## A search over crystals of space group R3c for a chosen formation energy

In this exercise we look among 8 crystals of space group R3c for one with a formation energy of −2.52 eV/atom, within 0.08 eV/atom. The formation energy is calculated for one candidate at a time with r2SCAN in VASP. The following table shows the mean nearest-neighbour distance for each candidate, as obtained in earlier calculations.

| candidate | mean nearest-neighbour distance (Å) |
|---|---|
| Au3PS3 | 2.23 |
| AlInS3 | 2.42 |
| ZrNiO3 | 2.04 |
| ScAlO3 | 1.91 |
| CsSnF3 | 2.27 |
| TiNiO3 | 1.90 |
| YGaO3 | 2.01 |
| HfNiO3 | 2.03 |

Since earlier results for crystals of space group R3c show that those with a larger mean nearest-neighbour distance mostly have a higher formation energy, we let the mean nearest-neighbour distance guide our choice.

We begin the search with AlInS3, obtaining a formation energy of −0.95 eV/atom. The result lies above the target. Following the rule of thumb, we pick a crystal whose mean nearest-neighbour distance is smaller, namely Au3PS3 (2.23 Å), and obtain −0.12 eV/atom. Against our expectation, the result for Au3PS3 moved away from the target, a reminder that the mean nearest-neighbour distance is only a rough guide. The search continues. Since we are above the target, the next candidate should have a smaller mean nearest-neighbour distance. We choose TiNiO3, whose mean nearest-neighbour distance is 1.90 Å, and get −2.51 eV/atom. This is the crystal we wanted, found after three runs.